Using Quantum ESPRESSO 7.5 with PBE, we search for the pressure at which CoSi2 (fluorite) reaches a change in volume per atom of -5.055 %, within 0.300 %. Calculations are available only at the following settings: 5, 10, 15 and 20 GPa.

The search begins at 15 GPa, where the result is -6.931 %. The result is too low, but one run says nothing about the direction. A second run at 5 GPa gives -2.603 %. If we draw a straight line through the last two results, it meets the target near 10.7 GPa. We run at 10 GPa, the closest setting available, and obtain -4.931 %. This lies close enough to the target, and we stop here.